# Identifying a crystal with a target formation energy among crystals that contain copper

The task was to identify which of 11 crystals that contain copper has a formation energy of -1.2702 eV/atom within 0.0500 eV/atom. The formation energy was computed successively for individual candidates with PBEsol in GPAW. The known values of the mean atomic mass for the candidates are given in the following table.

```
candidate	structure	mean atomic mass (u)
CuPbBi2	P4/mmm	172
In8Cu5Au3	P-3m1	114
CdCu4HgSi2O8	Pm	47
MgCuO2	Pmc2_1	30
Co2NiCuPt2	Pmn2_1	105
CuBr	Pa-3	72
Zn5CuO6	P3m1	41
MnCu2SnSe4	I-42m	77
Sc2Cu2SeS3	C2	49
Cu2SbBr	P3m1	82
Ca3Cu3SbAsP	P-6	60
```

Among crystals that contain copper, a higher mean atomic mass has mostly been found together with a higher formation energy in earlier results, and the selection of candidates was guided accordingly.

For MgCuO2, the first candidate, the calculation yields -1.4538 eV/atom.

To raise the result, we selected a crystal with a higher mean atomic mass: Zn5CuO6, at 41 u. Its calculation yields -1.2695 eV/atom.

The result lies within the tolerance, and this crystal is therefore the one sought.